Target: a transverse strain of -0.225 % for MgAg6 (I4/mmm), within 0.040 %. The setting varied is strain along [100] under uniaxial stress, and each run is carried out with PBEsol in VASP. The permitted settings are fixed at -1, -0.5, +0.5 and +1 %, and no other values can be requested.

Starting at -1 % gives a value of 0.388 %.
At this point the result is too high. It is known that a crystal that is stretched in one direction usually shrinks across it, so the search moves to +0.5 %, obtaining -0.209 %.
This meets the target of -0.225 % within the tolerance, which concludes the search.